Among 10 oxygen vacancies, one is sought whose defect formation energy is 1.874 eV, within 0.200 eV. Each candidate is calculated in turn, using PBEsol in GPAW 26.7.0. The table below lists the outward shift of the neighbours of each candidate. These values come from earlier calculations.

```json
[
  {"candidate": "WO3", "crystal structure": "P4/nmm", "defect": "O vacancy (next to 1 W), cell of 31 atoms", "mean outward shift of neighbours (Å)": 0.402},
  {"candidate": "SiO2", "crystal structure": "P1", "defect": "O vacancy (site 1 of 8), cell of 23 atoms", "mean outward shift of neighbours (Å)": -0.161},
  {"candidate": "Al2O3", "crystal structure": "R3m", "defect": "O vacancy (site 3 of 3), cell of 34 atoms", "mean outward shift of neighbours (Å)": -0.118},
  {"candidate": "GeO2", "crystal structure": "P3_221", "defect": "O vacancy, cell of 26 atoms", "mean outward shift of neighbours (Å)": -0.260},
  {"candidate": "Ti3GeO8", "crystal structure": "Cm", "defect": "O vacancy (site 4 of 8), cell of 35 atoms", "mean outward shift of neighbours (Å)": 0.058},
  {"candidate": "MgZnCd2O4", "crystal structure": "P3m1", "defect": "O vacancy (next to 4 Cd), cell of 31 atoms", "mean outward shift of neighbours (Å)": -0.264},
  {"candidate": "AlCuO2", "crystal structure": "P6_3/mmc", "defect": "O vacancy, cell of 31 atoms", "mean outward shift of neighbours (Å)": -0.100},
  {"candidate": "SiGeO4", "crystal structure": "P-42_1m", "defect": "O vacancy (next to 2 Ge and 1 Si), cell of 23 atoms", "mean outward shift of neighbours (Å)": -0.176},
  {"candidate": "CaSeO4", "crystal structure": "I4_1/a", "defect": "O vacancy, cell of 23 atoms", "mean outward shift of neighbours (Å)": -0.111},
  {"candidate": "Mg3CuO4", "crystal structure": "Pm-3m", "defect": "O vacancy (next to 6 Mg), cell of 31 atoms", "mean outward shift of neighbours (Å)": 0.066}
]
```

Earlier results for oxygen vacancies show that those with a larger outward shift of the neighbours mostly have a higher defect formation energy. This guides the choice.

The search starts with the O vacancy in GeO2. It gives 0.619 eV. This falls short of the target. The next crystal, the O vacancy in Al2O3, has a larger outward shift of the neighbours of -0.118 Å. Its result is 1.794 eV. This crystal fits. Two runs were made in all.